**Finding the pressure that gives ScAl2InN4 (P3m1) a chosen mean nearest-neighbour distance**

This part searches for a value of the pressure that brings the mean nearest-neighbour distance of ScAl2InN4 (P3m1) to 1.961 Å. Results within 0.001 Å count as a match. The method is MACE-MPA-0+D3(BJ), and the program is MACE. Results can be computed for 0, 1.5, 3 and 4.5 GPa, but not for any other setting.

I started at 0 GPa. This gives 1.967 Å.

So far the result is too high. Since pressure usually brings the atoms closer together, the next setting should be 1.5 GPa. The run with 1.5 GPa gives 1.962 Å. The result matches 1.961 Å within the tolerance. So the search stops after two runs.